**Finding the strain along [110] under uniaxial stress that gives Ta2Al (P4_2/mnm) the wanted mean nearest-neighbour distance**

Goal: a mean nearest-neighbour distance of 2.6433 Å for Ta2Al (P4_2/mnm), within 0.0004 Å, by tuning the strain along [110] under uniaxial stress. Calculations: PBEsol in VASP. The settings open to me are -1, -0.5, 0, +0.5 and +1 %, and nothing else.

I started at -0.5 % and got 2.6391 Å.

Result is too low. From physics, stretching a crystal usually moves its atoms apart. Next I ran +0.5 %, and it gave 2.6433 Å. That matches 2.6433 Å within tolerance. Done.